Screening mercury-doped crystals for a target change in volume per atom

Question: which of 12 mercury-doped crystals has a change in volume per atom of 1.22 %, within 0.09 %? The change in volume per atom is calculated with r2SCAN in the unnamed code, one candidate at a time.

Each candidate's distance to the site's neighbours, taken from earlier calculations:

| candidate | crystal structure | defect | mean distance to neighbours (Å) |
|---|---|---|---|
| MgCu2GeTe4 | I-42m | Hg-doped, cell of 40 atoms | 2.83 |
| CdSiAs2 | I-42d | Hg-doped, cell of 40 atoms | 2.65 |
| InAgS2 | Fdd2 | Hg-doped, −1% biaxial strain in the (110) plane, cell of 32 atoms | 2.62 |
| Cd2Si2As3P | C2 | Hg-doped, cell of 32 atoms | 2.63 |
| ZnS | P6_3mc | Hg-doped, cell of 48 atoms | 2.51 |
| AlGaInP3 | P3m1 | Hg-doped, cell of 24 atoms | 2.53 |
| Zn4Cd2Te3S3 | Cm | Hg-doped, cell of 36 atoms | 2.67 |
| AlGa3In2As6 | P3m1 | Hg-doped, cell of 48 atoms | 2.62 |
| Al7As5P2 | R3m | Hg-doped, cell of 56 atoms | 2.61 |
| SrTe | rock salt | Hg-doped, cell of 32 atoms | 3.24 |
| SiB3 | Imma | Hg-doped, cell of 64 atoms | 2.23 |
| Al2O3 | R-3c | Hg-doped, cell of 70 atoms | 2.19 |

Earlier results for mercury-doped crystals show that a larger distance to the site's neighbours mostly goes with a smaller change in volume per atom, which guides the choice.

The first candidate, Hg-doped Al7As5P2, gives 0.67 %. To go up, the next choice is Hg-doped ZnS, whose distance to the site's neighbours of 2.51 Å is smaller. It gives 1.21 %. The result meets the target of 1.22 %, which ends the search with this crystal.